Of 15 crystals of three elements, one was sought with a minimum direct gap of 7.43 eV, within 0.20 eV. The minimum direct gap was calculated candidate by candidate, using AM05 in Elk. The calculations started from structures already relaxed with PBE.

Candidates, with their mean atomic mass already known:

```
candidate	structure	mean atomic mass (u)
HfTiS4	P-4m2	59.1
PbZrO3	cubic perovskite	69.3
ScNbO4	P-4m2	33.6
MgZnO2	P3m1	30.4
NbAlFe2	Heusler	57.9
InAlSb2	R3m	96.3
ZrSiO4	F-43m	30.6
InAlN2	R3m	42.5
InAlSb2	P3m1	96.3
KMgF3	cubic perovskite	24.1
ZnCd3Se4	P-43m	89.8
Mn2BiCl	P-6m2	88.6
SnPbO3	cubic perovskite	74.8
PbTiO3	cubic perovskite	60.6
BaTiO3	R3m	46.6
```

The next candidate was chosen using earlier results for crystals of three elements, in which a higher mean atomic mass mostly came with a smaller minimum direct gap.

Run 1 was on ScNbO4. The minimum direct gap came to 2.10 eV. Result too low. Moved to a lower mean atomic mass with MgZnO2 (30.4 u): 1.77 eV. Against the rule of thumb, the value for MgZnO2 moved further from the target. So the mean atomic mass was not the only factor, and the search continued. To bring the value up toward the target, a lower mean atomic mass was tried: KMgF3, at 24.1 u, which gave 7.32 eV. Its result lay within the tolerance, so this was the crystal looked for. The search ended after three runs.